The task is to determine at which pressure the mean nearest-neighbour distance of KSi2BO6 (P2_12_12_1) comes to 1.641 Å within 0.001 Å. Each run is an r2SCAN+D3(BJ)-ATM calculation in the unnamed code. We are restricted to the settings 0, 1.5, 3 and 4.5 GPa, and no other runs can be performed.

A first calculation at 0 GPa yields 1.646 Å.

So far the value is too high. Since pressure usually brings the atoms closer together, the next setting should lie on the side that corrects this, and we therefore try 3 GPa, which gives 1.636 Å.

The straight line through the two latest runs meets the target at about 1.5 GPa. Taking the nearest available setting, 1.5 GPa, we find 1.641 Å.

This is within the tolerance of the target, so the search ends here.